The task is to identify which of 8 crystals that contain copper has a c-axis lattice thermal conductivity at 300 K of 2.6 W/(m K), within 0.5 W/(m K). The c-axis lattice thermal conductivity at 300 K is calculated with PET-OMAD-S in UPET, one candidate at a time. The table below lists the transverse speed of sound of the candidates, taken from earlier calculations.

\begin{tabular}{lr}
\hline
candidate & transverse speed of sound (km/s) \\
\hline
Zn2AlCuS4 (I-42m) & 2.9 \\
InCuSe2 (I-42d) & 1.9 \\
In2CuAsTe2 (I-4m2) & 1.8 \\
InCuSe2 (P3m1) & 1.8 \\
Cu3SbTe4 (I-42m) & 1.7 \\
CuInS2 (P-4m2) & 2.2 \\
In2CuAsS2 (I-4m2) & 2.1 \\
AlCuO2 (P6\_3/mmc) & 3.9 \\
\hline
\end{tabular}

Among crystals that contain copper, a higher transverse speed of sound has in earlier results mostly gone with a higher c-axis lattice thermal conductivity at 300 K, and the selection is guided accordingly.

The first calculation, for In2CuAsTe2, gives 6.2 W/(m K). As the result exceeds the target, the next candidate should have a lower transverse speed of sound. Cu3SbTe4, at 1.7 km/s, is chosen and yields 2.6 W/(m K). This result matches the target within the tolerance, so the crystal is the one being looked for. The search required two runs.